### A target surface energy among films with (0001) faces

Target: a surface energy of 0.498 J/m², with a tolerance of 0.080 J/m², from a pool of 12 films with (0001) faces. We calculate candidates one by one with LDA in GPAW.

For each candidate, the mean nearest-neighbour distance is already known from earlier calculations, as listed here.

| candidate | crystal structure | film | mean nearest-neighbour distance (Å) |
|---|---|---|---|
| Bi(0001) | R-3m | 15.3 Å | 3.04 |
| Te(0001) | P3_121 | 17.9 Å | 3.03 |
| Ge3N4(0001) | P6_3/m | 4.6 Å | 1.79 |
| KMo3S3(0001) | P6_3/m | 4.4 Å | 2.48 |
| Na3Bi(0001) | P6_3/mmc | 14.4 Å | 3.08 |
| MoSi2(0001) | P6_222 | 13.1 Å | 2.49 |
| Cu3Sn(0001) | P6_3/mmc | 4.2 Å | 2.54 |
| BaPb3(0001) | R-3m | 22.6 Å | 3.32 |
| Mn3Ga(0001) | P6_3/mmc | 4.0 Å | 2.33 |
| Hf(0001) | P6/mmm | 10.1 Å | 2.82 |
| La2O3(0001) | P-3m1 | 5.9 Å | 2.39 |
| TaSi2(0001) | P6_222 | 6.5 Å | 2.57 |

For films with (0001) faces, earlier results point to a pattern: when the mean nearest-neighbour distance is larger, the surface energy is mostly lower. We choose candidates with that in mind. First up is Ge3N4(0001), which gives 2.482 J/m². Too high. We move to a larger mean nearest-neighbour distance and take Hf(0001), with 2.82 Å, which gives 1.952 J/m². Since that is too high, we choose BaPb3(0001), with a larger mean nearest-neighbour distance of 3.32 Å, and obtain 0.516 J/m². The search stops with this crystal, since it is the one we were looking for.